**Screening crystals of space group P-42m for a target band gap**

This study searches among 10 crystals of space group P-42m for one with a band gap of 3.740 eV, to within 0.100 eV, calculating candidates one by one with r2SCAN in VASP. The crystal structures used here had been relaxed beforehand with PBE.

The mean atomic mass of each candidate is known beforehand and appears in the table below.

| candidate | mean atomic mass (u) |
|---|---|
| Cd3Hg3P4 | 106.3 |
| Zn3Cd3P4 | 65.7 |
| Zr2HfTiO8 | 44.7 |
| MgZn6CdS8 | 49.1 |
| In4Sb2AsP | 101.1 |
| Zn2CdHgSe4 | 95.0 |
| Zr2HfTiS8 | 55.4 |
| Cd3Cu3P4 | 65.2 |
| Zr2HfTiSe8 | 86.7 |
| NaLi2HfCuSe4 | 66.1 |

In earlier results for crystals of space group P-42m, candidates with a higher mean atomic mass have mostly had a smaller band gap. This is used here to narrow the choice.

1. The first calculation, for NaLi2HfCuSe4, yields a band gap of 2.483 eV.
2. The result lies below the target, so the next choice is Zr2HfTiO8, with a lower mean atomic mass of 44.7 u. This gives 3.809 eV.

Its result matches the target of 3.740 eV within the tolerance, so the search stops after two runs with this crystal.